This section shows how the share of Te replaced by S needed for a lattice parameter c of 7.211 Å in MgTe (wurtzite) can be found by calculation. We accept a deviation of 0.050 Å and use r2SCAN in VASP. The available settings are limited to 0, 25, 50, 75 and 100 %, and the answer must be sought among these.

We begin at 100 % and obtain 6.446 Å. With the first run at an end of the range and its result too low, the remaining candidates lie on one side. 50 % is run next and gives 6.936 Å. A straight line through the last two results reaches the target at about 22 %. The nearest available setting is 25 %, which gives 7.196 Å. The value agrees with the target of 7.211 Å within the tolerance, which concludes the search after three runs.